For TiNiSi (half-Heusler), I look for the share of Si replaced by Ge that brings the volume per atom to 14.066 Å³, with a tolerance of 0.040 Å³. Each run is a MACE-MPA-0+D3(BJ) calculation in MACE 0.3.16. For this question, I am limited to 0, 25, 50, 75 and 100 %.

I start with a run at 75 % and obtain 14.419 Å³. The value is too high. With only one run I cannot tell in which direction to move, so I try 50 % next and obtain 14.243 Å³.

A linear estimate based on the last two runs gives about 25 %. Since 25 % is the nearest setting available, I run it and find 14.069 Å³. That meets the tolerance, and the search is complete.